**Determination of the share of Cl replaced by Br that yields a target lattice parameter b in CuCl2 (single layer)**

Using the unnamed code at the PBEsol level, we search for the share of Cl replaced by Br at which the lattice parameter b of CuCl2 (single layer) equals 7.049 Å within 0.020 Å. Runs could be performed exclusively at 0, 25, 50, 75 and 100 %, and no intermediate settings were considered.

The search starts at 75 % and returns 7.134 Å.
This value is too high, and since a single run does not indicate the direction of change, a second run is made at 100 %. It gives 7.248 Å.
A linear estimate from the last two runs gives about 56 %. The nearest setting that can be used is 50 %, yielding 7.052 Å.
With this result inside the tolerance, the search is complete after three runs in total.